Finding the pressure at which AlBN2 (P3m1) reaches a target lattice parameter c

Here the pressure is varied until the lattice parameter c of AlBN2 (P3m1) comes to 4.635 Å, allowing 0.003 Å either way. Each run is a PBEsol calculation in Quantum ESPRESSO. Of all the settings one might want, only 0, 4, 8 and 16 GPa can actually be computed.

A first run at 0 GPa comes out at 4.669 Å.

The value so far is too high. Since pressure usually shortens the lattice parameters, the next setting to try is 8 GPa, which gives 4.633 Å.

That falls within the tolerance around the target, which ends the search.

Exactly 4.635 Å would lie at about 7.56 GPa, judging by interpolation between the runs.